**Looking through films that contain oxygen for the required ionisation energy**

The task is to find, among 13 films that contain oxygen, a crystal whose ionisation energy is 6.096 eV to within 0.100 eV. Each candidate is calculated separately using VASP 6.6.1 with PW91. The crystal structures used here had already been relaxed with PBEsol before I ran these calculations. Here are the known values of the band gap for the candidates, taken from earlier calculations.

| candidate | crystal structure | film | band gap (eV) |
|---|---|---|---|
| Ca2SnO4(010) | Pbam | 14.5 Å | 2.8 |
| ZnO(10-10) | wurtzite | 5.6 Å | 1.3 |
| Ta2O5(010) | Cmmm | 13.0 Å | 0.9 |
| BeO(10-10) | wurtzite | 18.7 Å | 5.7 |
| SiSnSeO3(010) | – | 9 Å, Se at the surface | 0.7 |
| YNbO4(001) | P2/c | 13.1 Å | 3.3 |
| GeSnO4(010) | P2_1/c | 7.0 Å | 1.9 |
| HfSiO4(010) | Cmmm | 13.0 Å | 1.6 |
| TiO2(001) | I4_1/amd | 21.5 Å | 1.4 |
| ZrSiO4(110) | F-43m | 11.7 Å | 1.0 |
| SrNiO2(001) | Cmcm | 7.4 Å | 0.2 |
| SiO2(0001) | P3_121 | 9.1 Å | 3.6 |
| Sc2O3(100) | C2/m | 11.3 Å | 3.8 |

For films that contain oxygen, the ionisation energy is mostly higher where the band gap is larger, according to earlier results. This guided my choice. First I calculated SrNiO2(001), and the ionisation energy is 3.432 eV. The value is too low. So the next pick is YNbO4(001), whose band gap is larger, at 3.3 eV. It gives 7.241 eV. Drawing a straight line through the two latest results suggests a band gap of roughly 2.4 eV. The closest remaining crystal is Ca2SnO4(010), at 2.8 eV, which yields 5.141 eV. After three runs, I have not found the crystal I was looking for. From the results so far and the rule behind the search, it should have a band gap between 2.8 eV and 3.3 eV, but none of the candidates I have not yet tried falls in that range. The closest result was that of Ca2SnO4(010), at 5.141 eV.